The task is to find, among 11 crystals of space group P4/mmm that contain oxygen, a crystal whose density is 7.39 g/cm³, with a tolerance of 0.10 g/cm³. Each candidate is calculated in turn using PET-OMAD-S in UPET. As a guide, the table below shows the mean atomic mass of each candidate, known beforehand.

```
candidate  mean atomic mass (u)
SrCuO2                     45.8
ZrNbPb2O6                  69.5
SrHfAl2O6                  41.6
CaHfAl2O6                  36.9
LiZr2BiO6                  49.4
SrCaO2                     39.9
Ba2BiSbO6                  70.1
BaHfAl2O6                  46.6
KLaTi2O6                   37.0
CrMoO6                     30.5
K2NbSbO6                   38.9
```

Earlier results for crystals of space group P4/mmm that contain oxygen show that those with a higher mean atomic mass mostly have a higher density. This guides the choice of the next candidate.

The first candidate is CaHfAl2O6, whose density comes out as 6.33 g/cm³.

Since the value falls short of the target, the next candidate should have a higher mean atomic mass. This is BaHfAl2O6, at 46.6 u, which yields 7.47 g/cm³.

That matches the target, 7.39 g/cm³, and the search ends here.